Pressure as a handle on the band gap of CsCl (CsCl type)

Using PBEsol in Quantum ESPRESSO, we vary the pressure for CsCl (CsCl type) until its band gap comes to 5.160 eV, within 0.020 eV. We can run the calculations at 0, 1.5, 3, 4.5 and 6 GPa, and at no other settings.

Starting at 0 GPa, we get 5.229 eV. An extreme setting was used first, and the result was too high. The remaining candidates all lie on one side of it. Next is 1.5 GPa, with a result of 5.122 eV. No setting meets the target of 5.160 eV. The neighbouring settings 0 GPa and 1.5 GPa give results on either side of it, but neither falls within the tolerance. The closer one is 1.5 GPa, with 5.122 eV. A straight line between the two results reaches the target at about 1.0 GPa.